A search for a target density of AlInSbAs (P3m1) by adjusting the biaxial strain in the (10-10) plane

Calculations with PBEsol in VASP are used to find the biaxial strain in the (10-10) plane at which AlInSbAs (P3m1) has a density of 4.804 g/cm³, to within 0.007 g/cm³. At settings other than -0.75, 0, +0.75 and +1.5 %, no runs could be done.

The search begins at 0 %, and the result there is 4.897 g/cm³. Up to this point the value was too high. It is known that stretching a crystal usually lowers its density, so the search moved to +0.75 % and obtained 4.852 g/cm³. A linear estimate based on the last two runs points to about +1.55 %. We therefore run at +1.5 %, the closest available setting, and obtain 4.805 g/cm³. This result, 4.805 g/cm³ at +1.5 %, lies close enough to 4.804 g/cm³, and the search stops here.